**Which share of Se replaced by Te gives Pt2SnSe4S2 (single layer) the right lattice parameter b**

So, for Pt2SnSe4S2 (single layer): which share of Se replaced by Te brings its lattice parameter b to 11.00 Å, to within 0.02 Å? We'll work it out with LDA, using GPAW. Keep in mind that the choices are 0, 25, 50, 75 and 100 %. We can't do a run at any other setting.

We start at 0 % and get 10.92 Å. Here the first run already used the outermost setting and landed too low. With only one side left to try, we take 50 %, and the result is 11.16 Å.

If you draw a straight line through the last two points, it reaches the target near 17 %. So we go to 25 %, the closest available, and get 11.04 Å. We end up between 0 % and 25 %, two adjacent settings whose results straddle 11.00 Å. Neither is close enough. If we pick the nearer, that's 25 % at 11.04 Å, and a straight line between the two results crosses the target at around 17 %.